# ZrHfSiGe (Pmn2_1): reaching a target lattice parameter b by varying the share of Zr replaced by Sc

Here I looked for the share of Zr replaced by Sc that gives ZrHfSiGe (Pmn2_1) a lattice parameter b of 7.059 Å, allowing a deviation of 0.007 Å. All runs used SevenNet-l3i5 in SevenNet. Since the calculations can only be done at 0, 25, 50, 75 and 100 %, the question really comes down to which of these settings gets closest.

The first run, at 75 %, gives 7.130 Å.

That is too high, and one run alone does not tell which way to go, so the second run is at 50 %. It gives 7.098 Å.

The last two points, joined by a straight line, hit the target at about 20 %. The nearest setting to that is 25 %, which comes out at 7.056 Å.

That is close enough to 7.059 Å, so no further runs were needed.